The aim is to find, among 11 crystals that contain silicon, one with a maximum zone-centre phonon frequency without LO shift of 1120.2 cm⁻¹, within 20.0 cm⁻¹. Candidates are calculated one after another with SevenNet-0 in SevenNet.

The table below gives the mean nearest-neighbour distance of every candidate, taken from earlier calculations.

| candidate | structure | mean nearest-neighbour distance (Å) |
|---|---|---|
| CoPtIr2Si4 | Pm | 2.37 |
| Ti5Pt5Si2Ge3 | R3m | 2.56 |
| Co2Ni2Si3Ge | Pm | 2.31 |
| CoPdW8Si2 | P422 | 2.51 |
| SnSiO4 | P321 | 1.76 |
| YAl2Si2 | P-3m1 | 2.60 |
| NiIr3Si4 | Pm | 2.40 |
| WSiC2 | P6_3mc | 1.92 |
| Pd3PtSi8 | Pm-3m | 2.52 |
| CoRuSi4 | P4/mmm | 2.35 |
| SiGeSn2 | P3m1 | 2.54 |

The search relies on a trend seen in earlier results for crystals that contain silicon. Those with a larger mean nearest-neighbour distance mostly have a lower maximum zone-centre phonon frequency without LO shift.

The search starts with CoRuSi4, which gives 344.0 cm⁻¹. The value lies below the target, so the next candidate needs a smaller mean nearest-neighbour distance. SnSiO4, with 1.76 Å, gives 1124.1 cm⁻¹. This crystal meets the target, which ends the search after two runs.